### Selecting among films with (001) faces that contain germanium by work function

Goal: a work function of 4.52 eV, within 0.02 eV, among 13 films with (001) faces that contain germanium. Candidates are calculated singly with r2SCAN in VASP 6.6.1. Table: mean nearest-neighbour distance for each candidate, taken from earlier calculations.

\begin{tabular}{lrrr}
\hline
candidate & crystal structure & film & mean nearest-neighbour distance (Å) \\
\hline
Co2SiGe(001) & P2\_1 & 13.5 Å & 2.290 \\
TiSiGe(001) & P2/c & 4.2 Å & 2.488 \\
HfTa2Ge6(001) & C222 & 6.8 Å & 2.652 \\
HfGe2(001) & Cmcm & 5.6 Å & 2.628 \\
RhGe(001) & Pnma & 9.7 Å & 2.445 \\
NiRuSiGe(001) & P2\_1 & 9.3 Å & 2.370 \\
TiTa2Si3Ge3(001) & C2 & 20.0 Å & 2.595 \\
GeC(001) & rock salt & 15.2 Å & 2.152 \\
IrGe(001) & Pnma & 12.5 Å & 2.463 \\
Ni2SiGe(001) & P2\_1/m & 17.0 Å & 2.289 \\
PtRuSiGe(001) & P2\_1 & 4.9 Å & 2.381 \\
Ta3Si5Ge(001) & C2 & 13.2 Å & 2.540 \\
PtGe2(001) & Pnnm & 5.8 Å & 2.426 \\
\hline
\end{tabular}

The choice of candidate rests on a trend from earlier results for films with (001) faces that contain germanium. Those with a larger mean nearest-neighbour distance mostly show a smaller work function.

First comes Co2SiGe(001), whose work function is 4.56 eV. Too high, so we move to a larger mean nearest-neighbour distance. For PtRuSiGe(001), with 2.381 Å, the result is 4.53 eV. PtRuSiGe(001) reaches the target, at 4.53 eV, after two runs in total.